The question is which biaxial strain in the (100) plane brings the minimum direct gap of ZnSiO3 (Ibam) to 3.50 eV within 0.02 eV. I calculate this with PBEsol in VASP. Runs were possible only at -2, -1, 0, +1 and +2 %, so the answer is limited to these settings.

I start at 0 %, which gives 3.56 eV.

Too high so far. Since a single run does not fix the direction, I run at +1 % as well and get 3.50 eV. It meets the target of 3.50 eV within the tolerance, so I made no further runs.